Determination of the strain along [010] under uniaxial stress at which TiTa2VC4 (C2/m) attains a specified volume per atom

For TiTa2VC4 (C2/m), the strain along [010] under uniaxial stress is to be found at which the volume per atom equals 10.33 Å³ within 0.01 Å³. Runs are made with PET-MAD-S 1.6 in UPET 0.3.1. The available settings are restricted to -2, -1, 0, +1 and +2 %.

At -2 %, a value of 10.22 Å³ is obtained. A value that is too low has been obtained up to this point. Given that stretching a crystal usually gives it more volume, the next run is made at 0 %. The result is 10.32 Å³. The target of 10.33 Å³ is thus reached within the tolerance, and the search ends here.